### AgW6 (Fmmm): setting the mean nearest-neighbour distance by biaxial strain in the (100) plane

For AgW6 (Fmmm), runs with PBE in SIESTA 5.4.2 search for the biaxial strain in the (100) plane that brings the mean nearest-neighbour distance to 2.7351 Å, within 0.0009 Å. At settings other than -1.6, -0.8, 0, +0.8 and +1.6 %, no runs can be done.

The search begins at 0 %, with a result of 2.7419 Å. So far the result is too high. Because stretching a crystal usually moves its atoms apart, the search turns to -1.6 %. The run there gives 2.7349 Å. The target of 2.7351 Å is met within the tolerance, and the search is complete after two runs. Between the runs, an interpolation places exactly 2.7351 Å at about -1.554 %.